Candidates among crystals of space group Pnma for a required density

A density of 3.91 g/cm³, within 0.20 g/cm³, was sought among 12 crystals of space group Pnma by calculating one candidate at a time with MACE-MPA-0 in MACE. Known values of mean atomic mass for the candidates are given in the table.

| candidate | mean atomic mass (u) |
|---|---|
| SnS | 75 |
| AlHO2 | 15 |
| SiGe | 50 |
| CoWSi | 90 |
| CaTiO3 | 27 |
| HfNbSi | 100 |
| SrRuO3 | 47 |
| Ca3AsN | 42 |
| SrInSn | 107 |
| Y2ZrO5 | 44 |
| LaLuSe3 | 110 |
| CsBaI3 | 130 |

Among crystals of space group Pnma, a higher mean atomic mass has been found in earlier results to go mostly with a higher density, and the choice of candidates was guided accordingly.

1. First, AlHO2 was calculated, yielding a density of 3.27 g/cm³.
2. A crystal with a higher mean atomic mass was needed after this low value, and Ca3AsN, at 42 u, was calculated, giving 3.22 g/cm³.
3. The calculation for Ca3AsN contradicted the rule of thumb by moving away from the target. Other factors besides the mean atomic mass are therefore involved, and the search was continued. A crystal with a higher mean atomic mass was needed after this low value, and SiGe, at 50 u, was calculated, giving 3.82 g/cm³.

With 3.82 g/cm³, SiGe lies within the tolerance of the target. The search required three runs.